# Matching a wanted volume per atom across crystals of three elements

Among 10 crystals of three elements, we look for one with a volume per atom of 23.94 Å³, to within 0.40 Å³. Candidates are calculated one after another with PBE+D4 in CP2K 2026.2.

Each candidate comes with its mean atomic mass, which is already known:

| candidate | mean atomic mass (u) |
|---|---|
| Zn2TeS (P-4m2) | 72.60 |
| Mg2PCl (P-6m2) | 28.76 |
| Al2SbP (Pmn2_1) | 51.67 |
| CdSiN2 (R3m) | 42.13 |
| Bi3SbTe6 (Cm) | 151.43 |
| Ga2TeSe (P-6m2) | 86.50 |
| CuAuBr2 (P-4m2) | 105.08 |
| In2SbAs (Cm) | 106.58 |
| In5As4P (R3m) | 90.48 |
| BaAgAs (P6_3/mmc) | 106.71 |

The choice of candidate rests on a trend from earlier results for crystals of three elements. Those with a higher mean atomic mass mostly show a larger volume per atom. The calculation for Bi3SbTe6, the first candidate, gives 33.49 Å³. The value exceeds the target. A crystal with a lower mean atomic mass is next, Ga2TeSe with 86.50 u, and it gives 27.27 Å³. The linear estimate from the last two results places the target near a mean atomic mass of 51.74 u. The closest candidate left is Al2SbP (51.67 u), which yields 24.29 Å³. This crystal is the one sought, and the search ends.